Finding the biaxial strain in the (0001) plane that gives NaBeSb (P6_3/mmc) a chosen maximum zone-centre phonon frequency without LO shift

At what biaxial strain in the (0001) plane does NaBeSb (P6_3/mmc) reach a maximum zone-centre phonon frequency without LO shift of 567.8 cm⁻¹, to within 3.0 cm⁻¹? Calculations with PBEsol in Quantum ESPRESSO answer this. The set of possible runs is fixed: -2.4, -1.6, -0.8 and 0 %.

At 0 %, the first value obtained is 532.1 cm⁻¹. The first setting tried sits at the edge of the range, and the result was too low. Only settings on one side are left to try. -1.6 % comes next and yields 567.9 cm⁻¹. This meets the target of 567.8 cm⁻¹ within the tolerance, so no further runs are needed.